So we have 12 crystals of space group R-3m to pick from. Target Fermi velocity: 4.1 ×10⁵ m/s, tolerance 0.2 ×10⁵ m/s. Calculations are SCAN in GPAW, one crystal at a time. The geometries here were relaxed with PBEsol first. These calculations used them as they were.

For each candidate we already know the mean atomic mass. Here it is:

```
candidate  mean atomic mass (u)
FePd                      81.13
FeNi                      57.27
LiCoTe2                   80.27
PbC                      109.61
ZnGeTe2                   98.30
InNi                      86.76
ZrC                       51.62
AuPd                     151.69
Sc                        44.96
LuY                      131.94
TaNbC2                    74.47
GaInTe2                  109.94
```

Earlier results on crystals of space group R-3m tell us something. Mean atomic masses and Fermi velocities mostly rise together there. A higher mean atomic mass points to a higher Fermi velocity. That guides the search.

The first run is LiCoTe2, and it gives 2.9 ×10⁵ m/s.

The value is too low, so we move to a higher mean atomic mass. We take ZnGeTe2 (98.30 u) and get 7.9 ×10⁵ m/s.

A linear estimate from the last two results says: mean atomic mass near 84.60 u. The nearest candidate left is InNi, with 86.76 u. Result: 6.2 ×10⁵ m/s.

Above target. Next is FePd, whose mean atomic mass is lower, at 81.13 u. We get 4.2 ×10⁵ m/s.

That is close enough to 4.1 ×10⁵ m/s. We are done after four runs.